## A screen of crystals of space group Pmmn by mean nearest-neighbour distance

Out of 12 crystals of space group Pmmn, which one has a mean nearest-neighbour distance of 2.06 Å (within 0.03 Å)? To find out, we calculated the mean nearest-neighbour distance for the candidates one after the other, using MACE-MPA-0 in MACE. The known mean atomic mass values of the candidates are these:

```
candidate	mean atomic mass (u)
InPtSn	143
CrAl2N3	25
Hg2SeS	128
HfNbSi2	82
ZrTiS4	45
GaAlN2	31
MgCu2O3	33
SrCo2AsP	62
Mg2SeS	40
ZrHfO4	56
InAlN2	42
PtIr	194
```

Among crystals of space group Pmmn, earlier results show that a larger mean nearest-neighbour distance is mostly found where the mean atomic mass is higher. This guided our choice.

For CrAl2N3, our first candidate, we get a mean nearest-neighbour distance of 2.02 Å. This is too low, so next we tried a crystal with a higher mean atomic mass: GaAlN2, whose mean atomic mass is 31 u. It gives 2.06 Å. So this is the crystal we were looking for.